Aim: among 8 crystals that contain gallium, find one with a mean nearest-neighbour distance of 2.5320 Å (tolerance 0.0080 Å). Each candidate is calculated in turn with LDA, using GPAW 26.7.0. Candidates with their known mean atomic mass:

| candidate | structure | mean atomic mass (u) |
|---|---|---|
| Ga2Ru | Fddd | 80.2 |
| GaSe | R-3m | 74.3 |
| Al2GaSbAs2 | I-4m2 | 65.9 |
| GaSb | I-4m2 | 95.7 |
| RbGaF4 | I-4m2 | 38.5 |
| GaAl3As4 | P-43m | 56.3 |
| AlGa3P4 | I-42m | 45.0 |
| ScGaNi2 | Heusler | 58.0 |

Guide for the search: among crystals that contain gallium, the mean atomic mass and the mean nearest-neighbour distance have mostly risen together in earlier results, a higher mean atomic mass going with a larger mean nearest-neighbour distance.

1. The first crystal calculated is Al2GaSbAs2, giving 2.4854 Å.
2. That is below the target. Moved to a higher mean atomic mass with GaSe, at 74.3 u. Result: 2.4284 Å.
3. The result for GaSe moved away from the target, against the rule of thumb, so mean atomic mass is not all that counts. Carrying on. Since the last result is too low, tried Ga2Ru (a higher mean atomic mass, 80.2 u) and got 2.5334 Å.

This is the crystal sought (target 2.5320 Å). Search stopped after three runs.